I search for the share of C replaced by Si that brings the mean nearest-neighbour distance of Ta3Nb2C5 (Immm) to 2.4380 Å ± 0.0200 Å, calculating with PBEsol in VASP 6.6.1. Available settings: 0, 40, 60, 80 and 100 %. Calculations at other settings are not possible.

Run one, at 100 %: 2.5482 Å. My first run used the setting at one end of the range, and its result came out too high. That leaves only settings on one side, so I ran 60 % next, which gives 2.3284 Å. A linear estimate from the two latest runs gives about 80 %. The closest setting I can use is 80 %. It gives 2.4475 Å. The value is close enough to 2.4380 Å, so I end the search after three runs.

Below are the runs described above, listed from first to last.

\begin{tabular}{lr}
\hline
share replaced (\%) & mean nearest-neighbour distance (Å) \\
\hline
100 & 2.5482 \\
60 & 2.3284 \\
80 & 2.4475 \\
\hline
\end{tabular}